Using VASP 6.6.1 with PBEsol, we determined which pressure brings the maximum zone-centre phonon frequency without LO shift of ZnGa4CdO8 (F-43m) to 765 cm⁻¹, allowing a deviation of 5 cm⁻¹. Runs are available at 0, 5, 10 and 20 GPa and at no other settings.

The initial setting of 0 GPa results in 737 cm⁻¹. Since the first run was made at an extreme setting and the value obtained was too low, the remaining settings all lie on one side. Of these, 10 GPa is the next, and it gives 788 cm⁻¹.

The last two values, joined by a straight line, point to about 5.5 GPa. Since 5 GPa is the closest available setting, it was used next and gives 764 cm⁻¹. With the target of 765 cm⁻¹ now matched within the tolerance, the search ends after three runs.